## Adjusting share of S replaced by Se to bring CdS (zinc blende) to a target lattice parameter a

Aim of these runs: find the share of S replaced by Se at which the lattice parameter a of CdS (zinc blende) comes to 5.855 Å within 0.010 Å. Method: LDA, program: CP2K. My calculations are restricted to 0, 25, 50, 75 and 100 %, so the answer has to come from those runs.

Starting point: 0 %, giving 5.801 Å. My first run was at one end of the range of settings, and its value came out too low. That leaves only settings on one side, so I ran 50 % next. It gives 5.919 Å.

Drawing a straight line through the last two results, I expect the target near 23 %. I run the closest setting, 25 %, and get 5.860 Å. This is close enough to 5.855 Å, and the search ends.